The aim was to find the biaxial strain in its plane at which TiSeS (single layer) attained a film height of 2.93 Å within 0.01 Å. Calculations were performed with PBEsol in SIESTA. Only the settings 0, +1, +2 and +3 % were available for the calculations.

A first calculation was performed at 0 % and yielded 2.99 Å.

An extreme setting was used first, and its result was too high. This left settings on one side only. Of these, +2 % was calculated next, with a result of 2.93 Å.

The result was accordingly accepted as matching the target of 2.93 Å, and the search was stopped.